# Which of the crystals that contain germanium had the wanted density

We looked among 11 crystals that contain germanium for one whose density came to 4.77 g/cm³, within 0.20 g/cm³, calculating one candidate after another with PBEsol+D3(BJ) in GPAW 26.7.0. For each candidate, the mean atomic mass was known beforehand:

| candidate | structure | mean atomic mass (u) |
|---|---|---|
| GeC | P6_3/mmc | 42.3 |
| GeC | P3m1 | 42.3 |
| ZnGeN2 | R3m | 41.5 |
| GePbC2 | P-4m2 | 76.0 |
| ZnGeN2 | P-6m2 | 41.5 |
| Li2AuGe | F-43m | 70.9 |
| Li2MgGeO4 | C2/m | 21.9 |
| SnGeSiC | Pmn2_1 | 57.9 |
| GeSiC2 | P-4m2 | 31.2 |
| GeC | rock salt | 42.3 |
| Mg2SiGeP4 | I-4 | 34.2 |

The choice of candidates drew on a pattern seen earlier in crystals that contain germanium: where the mean atomic mass was higher, the density was mostly higher as well.

The calculation for GePbC2, the first candidate, gave 8.72 g/cm³. With the result too high, the next pick was ZnGeN2 (R3m), whose mean atomic mass was lower at 41.5 u. It gave 6.08 g/cm³. Fitting a straight line to the two latest results gave a mean atomic mass of about 24.4 u. The nearest remaining candidate, Li2MgGeO4 with 21.9 u, yielded 4.21 g/cm³. According to a linear estimate, the target corresponded to a mean atomic mass of about 27.8 u. The best match left was GeSiC2, at 31.2 u, giving 4.71 g/cm³. With that result, the search had found its crystal after four runs.